The goal is a lattice parameter a of 2.7259 Å for Os (hcp), within 0.0006 Å. We change the pressure and calculate the lattice parameter a with PBEsol, using SIESTA. The available settings are 0, 1.5, 3 and 6 GPa. No other values can be used.

The first run is at 0 GPa. It gives 2.7288 Å. The current value is too high. Because pressure usually shortens the lattice parameters, the next setting is 1.5 GPa. This run gives 2.7256 Å. We are close enough to 2.7259 Å now, so we stop. In total we made two runs.